## Biaxial strain in the (0001) plane as a handle on the volume per atom of NiCu3 (R-3m)

So, for NiCu3 (R-3m), we're looking for the biaxial strain in the (0001) plane where the volume per atom comes out at 11.60 Å³, within 0.01 Å³. Each run is an MEAM calculation in LAMMPS. Our options for the calculation are -1, -0.5, 0, +0.5 and +1 %. Any answer has to be one of these.

The first run, at 0 %, gives 11.57 Å³. Here is the reasoning. The value is too low, and stretching a crystal usually gives it more volume. Following that, we pick +0.5 % and get 11.64 Å³. Neither 0 % nor +0.5 % gets within the tolerance, even though 11.60 Å³ lies between their results and they are neighbouring settings. So no setting fits. 0 % is the nearer one at 11.57 Å³, and a straight-line estimate gives about +0.21 %.